### Which of the crystals of space group P-1 that contain tellurium has the lattice parameter a we want?

Calculations with PBEsol in VASP are made one candidate at a time, to find which of 12 crystals of space group P-1 that contain tellurium has a lattice parameter a of 6.84 Å, within 0.10 Å. The mean atomic mass of every candidate is already known and is listed below.

| candidate | mean atomic mass (u) |
|---|---|
| Ge2Sb2Te5 | 114.1 |
| Sn3TeSeS2 | 89.5 |
| Ca4ZrHf3Te12 | 115.9 |
| Cs2SiTe4 | 114.9 |
| TiGeTe4O12 | 45.7 |
| Na4TeO5 | 30.0 |
| Pt2Te3Se | 142.0 |
| Li4TeO5 | 23.5 |
| Sn2Sb2Te5 | 124.3 |
| K4TeO5 | 36.4 |
| Ca4Zr3HfTe12 | 107.2 |
| Ag4TeO5 | 63.9 |

A useful pattern holds for crystals of space group P-1 that contain tellurium in earlier results: a higher mean atomic mass mostly comes with a larger lattice parameter a.

Starting with Cs2SiTe4, the calculation gives 8.05 Å.

Since the value is above the target, Ag4TeO5 follows, its mean atomic mass of 63.9 u being lower. It returns 6.02 Å.

Joining the last two results with a straight line points to a mean atomic mass of roughly 84.5 u. That makes Sn3TeSeS2, with 89.5 u, the next choice. It returns 7.79 Å.

After three runs, the search ends without a match. Judging by the results so far and the rule that steered the search, the crystal being sought should have a mean atomic mass between 63.9 u and 89.5 u, yet none of the untried candidates falls in that range. The nearest result came from Ag4TeO5, at 6.02 Å.